### Matching a required minimum direct gap within a set of crystals that contain zinc

This search targets a minimum direct gap of 2.5 eV (within 0.4 eV) among 11 crystals that contain zinc. I calculate candidates one by one with DD-r2SCANH+SOC in the unnamed plane-wave code. The structures used here had been relaxed beforehand with r2SCAN, a different method. Below, the candidates are listed with their mean atomic mass, which is already known.

```
candidate   structure  mean atomic mass (u)
TiZnF6            R-3                    28
HfZnGa2N4       I-42m                    55
Zn2AlAgSe4      I-42m                    73
Mg3ZnGe2O8       R-3m                    29
Mg3ZnSn2O8       R-3m                    36
ZnGa2SnN4       I-42m                    47
HfZnF6            R-3                    45
ZnGa2SiN4       I-42m                    36
ZnGa2GeN4       I-42m                    42
Mg3ZnSi2O8       R-3m                    23
ZrZnF6            R-3                    34
```

I guide the selection by a trend seen in earlier results for crystals that contain zinc: a higher mean atomic mass mostly comes with a smaller minimum direct gap.

I start with ZrZnF6, whose minimum direct gap comes out as 12.4 eV.

Since the value is too high, the next candidate should have a higher mean atomic mass. I take Zn2AlAgSe4 (73 u), which yields 2.6 eV.

This crystal matches the target of 2.5 eV within the tolerance, so it is the one I was looking for. The search took two runs.